The lattice parameter b of GaS (R-3m) as a function of share of Ga replaced by In

At which share of Ga replaced by In does the lattice parameter b of GaS (R-3m) reach 3.8203 Å, within 0.0100 Å? I answer this question with calculations using rev-vdW-DF2 in VASP 6.6.1. Calculations are available only at the following settings: 0, 25, 50, 75 and 100 %.

The run at 100 %, with which I began, gives 3.9003 Å.
I began at one end of the range of settings, and the result there was too high. All remaining candidates lie on the opposite side, so the second run uses 75 %. It gives 3.8164 Å.
This lies within the tolerance of the target, so I end the search here, after two runs.